### Target formation energy: a search among crystals that contain calcium

This memo tracks a search through 11 crystals that contain calcium for a formation energy of -0.6867 eV/atom, within 0.0900 eV/atom. Each candidate is run separately with PBEsol in VASP 6.6.1. Here is the volume per atom of each candidate, taken from earlier calculations:

| candidate | structure | volume per atom (Å³) |
|---|---|---|
| SrCaRuSnO6 | P4mm | 12.6 |
| Ca3Ag3AsP2 | P-62m | 19.7 |
| CaHfMoO6 | P312 | 13.2 |
| Sr4CaO5 | I4/m | 16.3 |
| Ca3Hg3As2P | P-62m | 23.0 |
| Ca2ScPO6 | I4/m | 10.4 |
| Ca3PbF8 | Pm-3m | 14.3 |
| CaPb2P2 | P-3m1 | 26.7 |
| Ca2SnPbO6 | I4/m | 13.3 |
| CaFePbBiO6 | F-43m | 13.2 |
| CaSeO4 | P6_222 | 16.4 |

The choice is guided by earlier results for crystals that contain calcium, where a larger volume per atom usually came with a higher formation energy.

1. Our first run is on CaSeO4, which gives -1.7307 eV/atom.
2. Since the value is too low, we try Ca3Ag3AsP2, which has a larger volume per atom of 19.7 Å³. Result: -0.8102 eV/atom.
3. The result is below target, so a larger volume per atom is called for. Ca3Hg3As2P has 23.0 Å³ and comes out at -0.6482 eV/atom.

So this is the one, and the search ends here.